The target is a volume per atom of 11.5 Å³ within 0.7 Å³. Candidates are 17 crystals that contain aluminium, calculated successively with PET-OMat-S+D3(BJ) in UPET. The mean atomic mass, already known, is listed for each candidate:

| candidate | mean atomic mass (u) |
|---|---|
| Sc2AlIn2N5 (R3m) | 42 |
| Al2TeSe (P3m1) | 65 |
| Ta3Al3N8 (Pm) | 53 |
| Al2GaP3 (Cc) | 36 |
| ScAlO3 (C2/m) | 24 |
| AlGa3In4Se6S2 (P3m1) | 77 |
| Al3Ga3Sb2As4 (Cm) | 69 |
| YSc2Al3N6 (Cm) | 29 |
| AlBSb2 (P3m1) | 70 |
| Al3AsP2 (Imm2) | 36 |
| Al5As2P3 (R3m) | 38 |
| Al3AsP2 (Pmm2) | 36 |
| Al2S3 (P-3m1) | 30 |
| Al3In2As5 (I-4m2) | 69 |
| NbAlO4 (P-4m2) | 31 |
| AlGaIn2N4 (Cm) | 48 |
| TaAlCl8 (P2) | 49 |

For crystals that contain aluminium, earlier results link a higher mean atomic mass mostly to a larger volume per atom. This guides the selection.

For AlGaIn2N4, the first candidate, the volume per atom is 13.3 Å³.

The value is too high. Sc2AlIn2N5, with a lower mean atomic mass (42 u), gives 11.2 Å³.

This crystal meets the target of 11.5 Å³, ending the search after two runs.